Choice of a crystal with a prescribed band gap from crystals of space group P2/m

This section looks among 13 crystals of space group P2/m for one whose band gap lies within 0.2 eV of 0.9 eV. Each candidate was calculated in turn with GLLB-SC in GPAW. The structures used here had previously been relaxed with PBE. The following table gives the known mean atomic mass for every candidate.

| candidate | mean atomic mass (u) |
|---|---|
| ZnGaS2Cl | 47 |
| SrCaLi8B4O12 | 16 |
| Ti3SiO8 | 25 |
| Y4As3F3 | 64 |
| ScAlIn2N4 | 45 |
| TaNbO5 | 51 |
| MgSnPb4Se4S2 | 113 |
| Hf3SiO8 | 58 |
| MgSnPb4Se6 | 120 |
| MgSnPb4S6 | 97 |
| Y4N3F3 | 45 |
| SiSn3O8 | 43 |
| SiGe3O8 | 31 |

The choice was guided by earlier results for crystals of space group P2/m, in which a higher mean atomic mass mostly came with a smaller band gap. I began with SrCaLi8B4O12, which gave 8.4 eV. With the result too high, a higher mean atomic mass was called for, and MgSnPb4Se6 (120 u) came next, giving 0.6 eV. I estimated the required mean atomic mass at about 116 u with a straight line through the last two points. MgSnPb4Se4S2, at 113 u, was the closest match left and gave 0.5 eV. The result for MgSnPb4Se4S2 moved away from the target, against the rule of thumb, so the mean atomic mass is not all that counts. With the result too low, a lower mean atomic mass was called for, and MgSnPb4S6 (97 u) came next, giving 0.6 eV. With the result too low, a lower mean atomic mass was called for, and Y4As3F3 (64 u) came next, giving 0.9 eV. This crystal is the one that was sought, and the search ended after five runs.